## Search among crystals of three elements for a target phonon-limited resistivity at 300 K

Among 10 crystals of three elements, one with a phonon-limited resistivity at 300 K of 26.73 μΩ cm is sought. The tolerance is 1.00 μΩ cm. Calculations use PBEsol in the unnamed code and cover one candidate per run.

Earlier calculations give the Fermi velocity for every candidate. The table lists them.

\begin{tabular}{lr}
\hline
candidate & mean Fermi velocity (×10⁵ m/s) \\
\hline
Al2RhIr (P3m1) & 4.49 \\
NbAl2Ir (P4/mmm) & 4.76 \\
PtWGe2 (Heusler) & 6.61 \\
NbWMo2 (P4/mmm) & 7.31 \\
CuAgSn2 (P-3m1) & 10.71 \\
HfRu2Ge (P4/mmm) & 2.68 \\
V2AlC (R-3m) & 2.51 \\
PtRhMo2 (Pmm2) & 5.29 \\
ZrMoC2 (P-6m2) & 4.25 \\
TaNbW2 (Heusler) & 7.09 \\
\hline
\end{tabular}

Earlier results for crystals of three elements show a trend. Those with a higher Fermi velocity mostly have a lower phonon-limited resistivity at 300 K. This guides the choice of candidates.

Run 1: PtRhMo2. Result: 10.45 μΩ cm. Since the value is too low, V2AlC follows. Its Fermi velocity of 2.51 ×10⁵ m/s is lower. The calculation gives 32.17 μΩ cm. A linear estimate from the last two results gives a Fermi velocity of about 3.21 ×10⁵ m/s. The closest remaining candidate is HfRu2Ge, with 2.68 ×10⁵ m/s. Its result is 26.49 μΩ cm. This crystal is the one sought. The search ends after three runs.